# The lattice parameter a of crystals of space group P3m1 and the search for a set value

We have 12 crystals of space group P3m1. We want one whose lattice parameter a is 2.8381 Å, give or take 0.0300 Å. The lattice parameter a comes from PBE+D4 calculations in VASP 6.6.1, one crystal after another. For every candidate, we already know the mean atomic mass:

```json
[
  {"candidate": "Ga2AsP", "mean atomic mass (u)": 61.34},
  {"candidate": "AlBN2", "mean atomic mass (u)": 16.45},
  {"candidate": "ZnCdSe2", "mean atomic mass (u)": 83.93},
  {"candidate": "AlGa2As3", "mean atomic mass (u)": 65.20},
  {"candidate": "Ga3InS4", "mean atomic mass (u)": 56.53},
  {"candidate": "BiSb5Te5Se", "mean atomic mass (u)": 127.90},
  {"candidate": "Al2AsP", "mean atomic mass (u)": 39.96},
  {"candidate": "In2AsP", "mean atomic mass (u)": 83.88},
  {"candidate": "Ga2SiTe", "mean atomic mass (u)": 73.78},
  {"candidate": "Bi6Te5Se", "mean atomic mass (u)": 164.24},
  {"candidate": "AlIn2Sb3", "mean atomic mass (u)": 103.65},
  {"candidate": "AlGaSbAs", "mean atomic mass (u)": 73.35}
]
```

Earlier results for crystals of space group P3m1 show that a higher mean atomic mass mostly goes with a larger lattice parameter a. This guides the choice.

For Ga2AsP, the first candidate, the lattice parameter a is 3.9225 Å.

Above the target. Next candidate: Al2AsP, with a lower mean atomic mass of 39.96 u. Result: 3.9302 Å.

This is further from the target, not closer. So mean atomic mass does not explain everything. The search continues after Al2AsP. Since the result is too high, we choose a crystal with a lower mean atomic mass. This is AlBN2, at 16.45 u. Its result is 2.8546 Å.

So the search ends with this crystal, close enough to 2.8381 Å.